## Identifying a crystal with a given elastic constant C11 among crystals of three elements

Which of 13 crystals of three elements has an elastic constant C11 of 81.7 GPa, within 20.0 GPa? The elastic constant C11 is calculated for one candidate at a time with PET-OMat-S in UPET.

The table below lists the mean nearest-neighbour distance of the candidates, as obtained in earlier calculations.

<table>
<tr><th>candidate</th><th>structure</th><th>mean nearest-neighbour distance (Å)</th></tr>
<tr><td>TiTa3B4</td><td>Pm-3m</td><td>2.29</td></tr>
<tr><td>Al2SbAs</td><td>P-4m2</td><td>2.56</td></tr>
<tr><td>TaCrN2</td><td>P-6m2</td><td>2.12</td></tr>
<tr><td>ReTcO6</td><td>P4/mmm</td><td>1.88</td></tr>
<tr><td>Cu3SnO</td><td>P-4m2</td><td>2.26</td></tr>
<tr><td>Pd4SiGe</td><td>P-6m2</td><td>2.57</td></tr>
<tr><td>Zn2GaNi</td><td>P4/mmm</td><td>2.57</td></tr>
<tr><td>TiVGe</td><td>P4/nmm</td><td>2.59</td></tr>
<tr><td>MnGeO3</td><td>R3c</td><td>1.94</td></tr>
<tr><td>Ag2PdSn</td><td>P3m1</td><td>2.80</td></tr>
<tr><td>GaCoW2</td><td>Heusler</td><td>2.65</td></tr>
<tr><td>Lu2MgC2</td><td>P-3m1</td><td>2.46</td></tr>
<tr><td>Ta2Al5Rh</td><td>P4/mmm</td><td>2.72</td></tr>
</table>

The choice of the next candidate follows a tendency seen in earlier results for crystals of three elements, where a larger mean nearest-neighbour distance mostly goes with a lower elastic constant C11.

A first calculation for GaCoW2 yields 121.4 GPa.

Since the result is too high, the next candidate should have a larger mean nearest-neighbour distance. We choose Ta2Al5Rh, with 2.72 Å, and obtain 207.2 GPa.

The result for Ta2Al5Rh moved away from the target, against the rule of thumb, so the mean nearest-neighbour distance is not all that counts. The search continues. With the result above the target, we continue with Ag2PdSn, whose mean nearest-neighbour distance is larger at 2.80 Å. It gives 84.0 GPa.

With this result, the crystal sought has been found, after three runs in total.